Among 11 crystals of space group R-3m, which one has a maximum zone-centre phonon frequency without LO shift of 322 cm⁻¹, within 20 cm⁻¹? We calculate the maximum zone-centre phonon frequency without LO shift one candidate at a time with SevenNet-0 in SevenNet.

Earlier calculations provide the bulk modulus for all of the candidates, collected in this table:

| candidate | bulk modulus (GPa) |
|---|---|
| NaCrTe2 | 33.51 |
| TiSn3Te8 | 11.63 |
| Zr3Si3N8 | 237.83 |
| ScAuTe2 | 37.86 |
| NaInF4 | 58.01 |
| MgAg | 54.13 |
| ZrTaCN | 272.67 |
| NaYF4 | 50.42 |
| Fe2NiRu | 177.01 |
| NaBiO2 | 60.96 |
| Mg4Zn3O7 | 152.30 |

So, going by earlier results for crystals of space group R-3m, a higher bulk modulus mostly means a higher maximum zone-centre phonon frequency without LO shift, and that is how the candidate is chosen.

1. The first candidate is NaInF4, with a maximum zone-centre phonon frequency without LO shift of 451 cm⁻¹.
2. The result is too high, so a crystal with a lower bulk modulus comes next: TiSn3Te8, with a bulk modulus of 11.63 GPa. It gives 161 cm⁻¹.
3. A straight line through the last two results puts the target at a bulk modulus of about 37.38 GPa. Among the candidates left, ScAuTe2 comes nearest with 37.86 GPa, and it gives 198 cm⁻¹.
4. The value is too low. The next choice is therefore MgAg, which has a higher bulk modulus of 54.13 GPa, and its result is 250 cm⁻¹.

We were aiming for 322 cm⁻¹, and combining everything computed so far with the rule we searched by, the wanted crystal should have a bulk modulus between 54.13 GPa and 58.01 GPa. The trouble is that no untried candidate lies in that range. Across four runs, the closest value was 250 cm⁻¹, for MgAg.